# Finding the biaxial strain in the (111) plane that gives RbCl (CsCl type) a chosen density

Task: find the biaxial strain in the (111) plane that brings the density of RbCl (CsCl type) to 3.07 g/cm³. The result may deviate by 0.01 g/cm³. We compute with PBE in SIESTA. The search is limited to the settings 0, +1, +2 and +3 %.

A run at +1 % comes first. It returns 3.14 g/cm³. The value so far is too high. We know that stretching a crystal usually lowers its density. The next setting is therefore +3 %. It gives 3.07 g/cm³. The target of 3.07 g/cm³ is met within the tolerance. The search stops here.